Screening of crystals that contain copper with respect to formation energy

A crystal with a formation energy of -0.217 eV/atom, within 0.030 eV/atom, was searched for among 15 crystals that contain copper. To this end, the formation energy was computed with GPAW 26.7.0, using PBEsol, for one candidate at a time.

Values of the volume per atom are available from earlier calculations for all candidates and are collected in the following table.

| candidate | structure | volume per atom (Å³) |
|---|---|---|
| Cu2GeSe3 | Imm2 | 21.3 |
| AlCu | P-1 | 13.7 |
| In2NiCu2Au | P3m1 | 15.1 |
| NbAlCuAg | P4mm | 15.0 |
| ScCuS2 | I-42d | 20.4 |
| GaCuHg2Se3S | Cm | 24.3 |
| HfCd2Cu4SnS8 | Amm2 | 20.7 |
| NiCu2AuSn2 | I4mm | 16.1 |
| Al2CuAgTe4 | I-4 | 28.3 |
| CoNi2Cu | F-43m | 10.7 |
| CoCu3 | Pmmm | 11.2 |
| AlCuAgPt | F-43m | 14.5 |
| CuGe2 | I4/mmm | 16.0 |
| MgIn4CuS8 | F-43m | 21.3 |
| Al3CuIr | P3m1 | 15.2 |

Candidates were selected with the help of earlier results for crystals that contain copper, which show that a larger volume per atom mostly coincides with a lower formation energy. For GaCuHg2Se3S, the first candidate, the formation energy was calculated as -0.354 eV/atom. As the value was too low, MgIn4CuS8 was taken next because of its smaller volume per atom of 21.3 Å³. A value of -0.656 eV/atom was obtained. The result for MgIn4CuS8 moved away from the target, contrary to the rule of thumb, which indicates that the volume per atom is not the only factor. The search was nevertheless continued. Since the value fell short of the target, Al3CuIr, with a smaller volume per atom of 15.2 Å³, was calculated next, yielding -0.568 eV/atom. A crystal with a smaller volume per atom was required, since the result was too low. For CoNi2Cu, with 10.7 Å³, the calculation yielded 0.156 eV/atom. According to a linear estimate, the target corresponded to a volume per atom of about 13.0 Å³. The next candidate was AlCu (13.7 Å³), which gave -0.232 eV/atom. This crystal is therefore the one that was sought, and the search was ended.